**Formation energy screening across crystals that contain zirconium**

Target: a formation energy of -1.379 eV/atom, within 0.100 eV/atom, among 10 crystals that contain zirconium. Each candidate is calculated separately with PBE in VASP 6.6.1. The candidates and their mean nearest-neighbour distance, taken from earlier calculations:

| candidate | structure | mean nearest-neighbour distance (Å) |
|---|---|---|
| ZrHfGe2Se8 | P2 | 2.48 |
| ZrSiO4 | P2 | 1.72 |
| Zr2CN | C2/m | 2.31 |
| Ba2Zr2N3F3 | P4mm | 2.26 |
| Zr3GeO8 | C2/m | 2.00 |
| Sr2ZrHfO6 | P4/mbm | 2.20 |
| Zr4Hf2C3N3 | C2/m | 2.29 |
| Zr3HfSi8 | C222 | 2.66 |
| Zr5Bi3P | P6_3/mcm | 2.85 |
| Zr3HfCN3 | Amm2 | 2.29 |

In earlier results for crystals that contain zirconium, mean nearest-neighbour distance and formation energy mostly rise together, with a larger mean nearest-neighbour distance corresponding to a higher formation energy. Candidates are chosen accordingly. Run 1: Sr2ZrHfO6, formation energy -3.356 eV/atom. Below target, so the next choice is Zr5Bi3P, with a larger mean nearest-neighbour distance of 2.85 Å. It yields -0.642 eV/atom. From the last two results, a linear estimate places the target at a mean nearest-neighbour distance of about 2.67 Å. The candidate nearest to this is Zr3HfSi8, with a mean nearest-neighbour distance of 2.66 Å. It gives -0.550 eV/atom. With Zr3HfSi8 the result moved away from the target. The dependence on mean nearest-neighbour distance is only approximate, and further candidates are tried. Since the result exceeds the target, the search turns to Zr2CN, whose mean nearest-neighbour distance is smaller, at 2.31 Å. Its result is -1.391 eV/atom. The search is complete after four runs: Zr2CN gives -1.391 eV/atom.